For Zn2TeS (R3m), the strain along [0001] under uniaxial stress is changed until the minimum direct gap is 0.26 eV, within 0.01 eV. All runs are done with PBEsol in SIESTA 5.4.2. Only the values 0, +0.75, +1.5 and +2.25 % can be sampled in the calculations.

The starting point is 0 %. It gives 0.31 eV. Run one used the outermost setting, and the value came out too high. The remaining settings are all on one side. The search moved to +0.75 %. This run gave 0.27 eV. This meets the target of 0.26 eV within the tolerance. The search ends.